The question here is which biaxial strain in the (0001) plane gives AlGaSbAs (P3m1) a mean nearest-neighbour distance of 2.5166 Å, within 0.0007 Å. I calculated it with PET-MAD-S 1.6 in UPET. The only settings available for runs are -1.5, -1, -0.5 and 0 %.

The first run, at 0 %, gives 2.5210 Å. The result so far is too high. Since stretching a crystal usually moves its atoms apart, I moved to −1 %, which gives 2.5121 Å. By a straight line through the two latest results the target lies at about −0.49 %. At −0.5 %, the closest available, I get 2.5166 Å. Done: −0.5 % gives 2.5166 Å, which is within tolerance, after three runs in total.

Here are all the runs described above, in the order I made them.

```
strain (%)  mean nearest-neighbour distance (Å)
0                                        2.5210
−1                                       2.5121
−0.5                                     2.5166
```